Which of 15 crystals of space group P2_1/m has a minimum direct gap of 4.71 eV, within 0.20 eV? The minimum direct gap is calculated with LAK in VASP 6.6.1, one candidate at a time. The structures used here had earlier been relaxed with PBEsol.

The mean atomic mass of each candidate is already known:

| candidate | mean atomic mass (u) |
|---|---|
| GaBiS3 | 75.0 |
| RbHfAgTe3 | 125.8 |
| AgBi2S3Cl | 93.9 |
| HfGeO4 | 52.5 |
| Si2GeP4 | 36.1 |
| Si2CN4 | 17.7 |
| CuBiO2 | 76.1 |
| InBiS3 | 84.0 |
| Si2PbN4 | 45.6 |
| CsPH2O4 | 28.7 |
| BaSeS3 | 62.5 |
| ZrHfO4 | 55.6 |
| ZrSi2N4 | 29.1 |
| HfSi2N4 | 41.5 |
| Si2GeN4 | 26.4 |

Among crystals of space group P2_1/m, a higher mean atomic mass mostly goes with a smaller minimum direct gap, according to earlier results. The choice of candidate follows this. First up is ZrSi2N4, with a result of 2.47 eV. The value falls short, so the next candidate has a lower mean atomic mass: Si2GeN4 (26.4 u), giving 4.76 eV. This crystal is the one that was looked for, so the search ends here.